This entry follows a search through 12 crystals that contain antimony for a volume per atom of 12.72 Å³, within 0.90 Å³. Each candidate is calculated in turn with PET-OMAD-S, using UPET.

We already have the mean atomic mass for all candidates, as shown here:

<table>
<tr><th>candidate</th><th>structure</th><th>mean atomic mass (u)</th></tr>
<tr><td>AlSb3P4</td><td>P-4m2</td><td>64.5</td></tr>
<tr><td>Ca2SbCl</td><td>P3m1</td><td>59.3</td></tr>
<tr><td>AlGa3Sb4</td><td>Cc</td><td>90.4</td></tr>
<tr><td>SrZn2SbAs</td><td>P3m1</td><td>83.0</td></tr>
<tr><td>Al2In4SbAs5</td><td>Cm</td><td>84.1</td></tr>
<tr><td>In2BiSb</td><td>P2_1/m</td><td>140.1</td></tr>
<tr><td>CsAg2SbTe4</td><td>I-42m</td><td>122.6</td></tr>
<tr><td>TlSbPBr</td><td>R3m</td><td>109.3</td></tr>
<tr><td>Sr2GaSbO6</td><td>Fm-3m</td><td>46.3</td></tr>
<tr><td>KHgSb</td><td>P6_3mc</td><td>120.5</td></tr>
<tr><td>RbGaSbH</td><td>P3m1</td><td>69.5</td></tr>
<tr><td>AlGa4SbN6</td><td>P3m1</td><td>42.6</td></tr>
</table>

Since earlier results for crystals that contain antimony show a higher mean atomic mass mostly going with a larger volume per atom, the search follows that pattern when choosing candidates.

A first calculation for SrZn2SbAs gives a volume per atom of 24.06 Å³. Since that is too high, we pick AlGa4SbN6, whose mean atomic mass is lower at 42.6 u. Its result is 12.14 Å³. This crystal is the one we were after, and the search ends.